We seek the thickness of a film with (10-10) faces that brings the electron affinity of ZnS (wurtzite) to 3.68 eV. The tolerance is 0.01 eV. Calculations use PBEsol in Quantum ESPRESSO. Calculations are available only at 6.6, 9.8, 13.1 and 16.4 Å.

A first run at 13.1 Å yields 3.74 eV.

The result is too high. To find the direction, we run at 9.8 Å and obtain 3.68 eV. This is within the tolerance of the target, so the search stops.